# Identification of a crystal with a specified density among crystals that contain phosphorus

Among 14 crystals that contain phosphorus, a crystal is sought whose density is 5.75 g/cm³, to within 0.10 g/cm³. For this purpose the density is calculated candidate by candidate with PET-OMat-S using UPET. The mean atomic mass of each candidate is already known and is listed in the table below.

```
candidate            mean atomic mass (u)
Al2BP3 (I-4m2)                         26
Al6Sb3As2P (Pmm2)                      59
K6AsP (P-6m2)                          43
Al4InP5 (R3m)                          38
AlIn2As2P (Cm)                         73
CoP (WC type)                          45
SrCd2P2 (P-3m1)                        75
Ga2SbP (P4/mmm)                        73
AlBiAsP (R3m)                          85
MgCuP (P-62m)                          40
MoP (rock salt)                        63
Ag3PTe4 (I-42m)                       108
Al2In3BSb3P3 (P31m)                    72
In7Sb4P3 (Imm2)                        99
```

In earlier results for crystals that contain phosphorus, the density mostly rises with the mean atomic mass, a higher mean atomic mass going with a higher density. This trend guides the selection.

The first candidate is Al4InP5, for which a density of 2.86 g/cm³ is obtained.

The value is too low. The next candidate is therefore AlBiAsP, whose mean atomic mass is higher, at 85 u, and for which 5.08 g/cm³ is obtained.

If the last two results are joined by a straight line, the target corresponds to a mean atomic mass of about 99 u. Among the remaining crystals, In7Sb4P3, at 99 u, lies nearest. It yields 5.14 g/cm³.

Since the value falls short of the target, a candidate with a higher mean atomic mass is chosen, namely Ag3PTe4 (108 u). The calculation yields 5.73 g/cm³.

This crystal is therefore the one that was sought, and the search ends.